Among 10 films with (010) faces, we seek one whose net spin moment per atom is 0.38 μB, within 0.08 μB. Calculations with PBE in SIESTA check the candidates one at a time.

Earlier calculations give the density of states near the Fermi level of each candidate. The table lists them.

| candidate | crystal structure | film | DOS within 0.2 eV of the Fermi level (states/eV per atom) |
|---|---|---|---|
| Zr2VCoH6(010) | Amm2 | 3.6 Å | 0.46 |
| CoNi2Pd(010) | C2/m | 7.8 Å | 1.39 |
| TaVO4(010) | Cmmm | 13.5 Å | 0.55 |
| Fe3Co(010) | Cmmm | 4.0 Å | 0.95 |
| Fe3CoNiPt(010) | Amm2 | 5.6 Å | 1.11 |
| TiTaO4(010) | Cmmm | 10.2 Å | 0.42 |
| MnNiP(010) | Pnma | 6.9 Å | 0.78 |
| Co3NiCu(010) | Imm2 | 3.5 Å | 1.35 |
| FeCoB2(010) | Amm2 | 7.2 Å | 0.91 |
| FeCo(010) | Amm2 | 8.0 Å | 0.86 |

Among films with (010) faces, a higher density of states near the Fermi level mostly goes with a larger net spin moment per atom, according to earlier results. The search uses this to pick the next candidate.

The search begins with CoNi2Pd(010). The calculation gives 0.93 μB. To bring the value down, we need a lower density of states near the Fermi level. Fe3CoNiPt(010) has 1.11 states/eV per atom and gives 1.95 μB. Against expectation, Fe3CoNiPt(010) moved the value away from the target. The density of states near the Fermi level is only part of the story. We keep looking. To bring the value down, we need a lower density of states near the Fermi level. TaVO4(010) has 0.55 states/eV per atom and gives 0.33 μB. That is close enough to 0.38 μB. The search among the crystals ends here.